This section searches for the thickness of a film with (10-10) faces that gives HgTe (wurtzite) an ionisation energy of 4.918 eV, with a tolerance of 0.009 eV. All runs use PBEsol, as implemented in GPAW 26.7.0. Calculations are available only at 4, 8, 12 and 15.9 Å.

The search begins at 4 Å, with a result of 5.040 eV. The value from the first run, at the end of the range, is too high. The search therefore continues on the one remaining side with 12 Å, which yields 4.883 eV. With the target bracketed by the runs at 4 Å and 12 Å, the next setting is 8 Å, which gives 4.912 eV. With this result inside the tolerance, the search is complete after three runs.

The complete sequence of runs described above is given in the following table.

```
thickness (Å)  ionisation energy (eV)
4                               5.040
12                              4.883
8                               4.912
```